## Pb2SeS (single layer): the biaxial strain in its plane needed for a target band gap

Calculations with PBEsol in VASP determine at which biaxial strain in its plane the band gap of Pb2SeS (single layer) reaches 1.343 eV, to within 0.008 eV. No setting other than -1.6, -0.8, 0, +0.8 and +1.6 % can be run.

The search starts at -0.8 %, which gives 1.218 eV. This is too low, and a single run does not show which way to go. A second run at -1.6 % gives 1.191 eV. The direction was wrong. At 0 %, on the other side, the value is 1.260 eV. A straight line through the two latest results meets the target near +1.92 %, so the next run uses +1.6 % and gives 1.343 eV. This matches the target within the tolerance. The search ends here, after four runs.